We look for the pressure that brings the mean nearest-neighbour distance of LuWAs3 (R-3c) to 2.52 Å (tolerance 0.01 Å), using PBEsol in VASP 6.6.1. Runs are possible only at 0, 2, 4 and 8 GPa.

Starting at 0 GPa, the calculation returns 2.56 Å. Because pressure usually brings the atoms closer together, a value that is too high calls for a step toward 2 GPa. That run yields 2.55 Å. A straight line through the last two results puts the target at roughly 8.0 GPa. At 8 GPa, the nearest setting available, the value is 2.52 Å. That is within the tolerance. The search ends after three runs.